At which strain along [0001] under uniaxial stress does the band gap of HfS2 (CdI2 type) come to 2.077 eV, within 0.002 eV? Calculations with TASK, run in VASP, are used to find out. Structural relaxation was carried out separately, with HSE06+D3, before these values were calculated. Results can only be obtained for -2, -1, 0, +1 and +2 %.

At 0 %, the first calculation gives 2.038 eV. The result falls short of the target, and a second point is needed to see which way to go. At +2 % the value is 2.081 eV. Since the target falls between the values at 0 % and +2 %, +1 % is tried next. It gives 2.077 eV. That is close enough to the target of 2.077 eV, and the search stops after three runs.